**Finding the right biaxial strain in the (001) plane for a target volume per atom of SrTiO3 (Imma)**

At what biaxial strain in the (001) plane is the volume per atom of SrTiO3 (Imma) equal to 11.88 Å³, within 0.03 Å³? We settle this with PBE calculations in VASP. Only the settings -2.4, -1.6, -0.8 and 0 % can actually be computed here.

Our first calculation is at -2.4 %, and it gives 11.83 Å³. We are too low at the moment. Recall that stretching a crystal usually gives it more volume. Following that, we try -0.8 % next, which gives 12.09 Å³.

The runs at -2.4 % and -0.8 % fall on either side of the target. A run at -1.6 %, in between, gives 11.96 Å³. Neither -2.4 % nor -1.6 % gives a result within the tolerance, although the target of 11.88 Å³ lies between them. Of the two, -2.4 % comes closest with 11.83 Å³. Drawing a straight line between the two results, we would reach the target at about -2.09 %.